Finding the biaxial strain in the (0001) plane that gives ZnS (R3m) a target maximum zone-centre phonon frequency without LO shift

Calculations with r2SCAN, done in the unnamed plane-wave code, are used to find the biaxial strain in the (0001) plane at which the maximum zone-centre phonon frequency without LO shift of ZnS (R3m) comes to 335.1 cm⁻¹, within a tolerance of 0.5 cm⁻¹. For reference, the available settings are -0.8, 0, +0.8 and +1.6 %, and no others.

A first run is made at 0 %. The result is 340.9 cm⁻¹. Since the result is too high and the direction is not yet known, the next run is at +0.8 %. It yields 337.7 cm⁻¹. From the last two runs, a linear estimate gives roughly +1.45 %. The next run is at +1.6 %, the nearest available setting, with a result of 334.9 cm⁻¹. The result meets the target within the tolerance, which ends the search after three runs.